For Ca2LiOsO6 (Fm-3m), which pressure gives a density of 5.538 g/cm³ within 0.030 g/cm³? Calculations with PBE in the unnamed code answer this. Runs are possible at 0, 3, 6 and 12 GPa only.

We begin at 0 GPa and get 5.393 g/cm³.

It is known that pressure raises the density. The value is too low, so 3 GPa is the next setting. It gives 5.543 g/cm³.

The target was 5.538 g/cm³. This result is within the tolerance, so the search stops.